Calculations with MACE-MPA-0 in MACE 0.3.16 are used to find at which biaxial strain in the (001) plane the volume per atom of V4Zn5 (I4/mmm) comes to 14.03 Å³, within 0.02 Å³. Runs are possible only at -1.6, -0.8, 0, +0.8 and +1.6 %.

The search begins at 0 %, which gives 13.93 Å³. The current result is too low. It is known that stretching a crystal usually gives it more volume. This points to +1.6 %, which gives 14.10 Å³. Drawing a straight line through the last two results gives about +0.94 %. At +0.8 %, the nearest setting, the result is 14.02 Å³. The value 14.02 Å³ at +0.8 % meets the target of 14.03 Å³. This took three runs.